**Search over strain along [0001] under uniaxial stress for a target volume per atom in ScTiC2 (R-3m)**

Calculations with PBEsol in GPAW were used to determine at which strain along [0001] under uniaxial stress the volume per atom of ScTiC2 (R-3m) comes to 11.11 Å³, within 0.01 Å³. Runs are available at -2, -1, 0, +1 and +2 % and at no other settings, which means the setting in question can only be one of these.

The search begins at 0 %, where the result is 11.05 Å³. It is known that stretching a crystal usually gives it more volume. With the current value too low, this pointed the search toward +2 %, and the run there gave 11.14 Å³.

A linear estimate from the last two results places the target near +1.3 %. The closest setting available is +1 %, where the value is 11.09 Å³. Although 11.11 Å³ falls between the results of the adjacent settings +1 % and +2 %, neither lies within the tolerance, so the search ends without a match. The best available setting is +1 %, giving 11.09 Å³, and interpolating linearly between the two results gives about +1.4 %.